Search for a given maximum zone-centre phonon frequency without LO shift in crystals that contain tellurium

Which of 11 crystals that contain tellurium reaches a maximum zone-centre phonon frequency without LO shift of 198.84 cm⁻¹, within 9.00 cm⁻¹? Stillinger-Weber calculations in LAMMPS 22 Jul 2025 test one candidate at a time. Earlier calculations give the mean nearest-neighbour distance of each candidate:

| candidate | structure | mean nearest-neighbour distance (Å) |
|---|---|---|
| ZnCd2Hg3Te6 | Cm | 2.7354 |
| Zn2CdTe2Se | I-4m2 | 2.5975 |
| Cd4HgTe5 | Imm2 | 2.8020 |
| Cd4Te3S | Pmm2 | 2.6720 |
| Zn5CdTe5S | P3m1 | 2.5814 |
| HgCdTe2 | P-4m2 | 2.7997 |
| Zn2Cd2Te2SeS | P3m1 | 2.5102 |
| Zn5TeSeS3 | Imm2 | 2.4137 |
| Cd2Hg2Te3Se | R3m | 2.7318 |
| Hg8Te2Se3S3 | P3m1 | 2.5996 |
| Zn4CdTe4S | Imm2 | 2.5475 |

Among crystals that contain tellurium, those whose mean nearest-neighbour distance is larger have mostly shown a lower maximum zone-centre phonon frequency without LO shift in earlier results. The search uses this as a guide.

Cd2Hg2Te3Se comes first. Its maximum zone-centre phonon frequency without LO shift is 219.46 cm⁻¹. This is too high. The next candidate should have a larger mean nearest-neighbour distance. ZnCd2Hg3Te6, at 2.7354 Å, gives 250.59 cm⁻¹. The result for ZnCd2Hg3Te6 moved away from the target, against the rule of thumb, so mean nearest-neighbour distance is not all that counts. The search goes on. To come down, the next choice is Cd4HgTe5, whose mean nearest-neighbour distance of 2.8020 Å is larger. It gives 201.74 cm⁻¹. With this result the search has found its crystal, after three runs.